**Finding the biaxial strain in the (001) plane that gives Ba2ZrTiO6 (P4/mmm) a chosen band gap**

For Ba2ZrTiO6 (P4/mmm), which biaxial strain in the (001) plane gives a band gap of 1.992 eV, within 0.010 eV? We answer this with calculations in VASP, using revTPSS. Before these calculations, the structures were relaxed with PBEsol. A run may be requested at -3, -1.5, 0, +1.5 and +3 %, but not at any other setting.

The search starts at 0 %. The result there is 1.910 eV. Too low, then. Since one run alone does not indicate the direction, we make a second at +3 % and obtain 1.762 eV. A straight line through the last two runs reaches the target at about -1.7 %. The nearest available setting is -1.5 %, which gives 1.965 eV. The direction was right, but the step fell short, so we continue to -3 %. The result is 1.991 eV. This is within the tolerance of the target, and the search is complete.